For Na2Se (antifluorite), find the biaxial strain in the (110) plane that gives a minimum direct gap of 3.665 eV, within 0.008 eV. Method G0W0@PBE, program VASP. All structures had been relaxed with PBEsol before these calculations. The settings are limited to -2, -1, 0, +1 and +2 %.

Beginning at 0 %: 3.629 eV. Too low, and the direction is not yet known, so a second run at +1 %: 3.548 eV. Wrong way. Going to the other side, at -2 %: 3.667 eV. Done: -2 % gives 3.667 eV, close enough to 3.665 eV, in three runs.